The aim was to find the thickness of a film with (101) faces at which the density of states near the Fermi level of Zr2Zn (I4/mmm) came to 1.296 states/eV per atom, within 0.010 states/eV per atom. The runs used PBE in VASP 6.6.1. Only a fixed set of settings was available for the simulations: 6.3, 9.5, 12.6 and 15.8 Å.

The first run, at 9.5 Å, gave 1.123 states/eV per atom. Too low, and with only one point the direction was unknown. A second run at 6.3 Å gave 1.293 states/eV per atom. That settled it. The result lay within the tolerance, and two runs had been enough.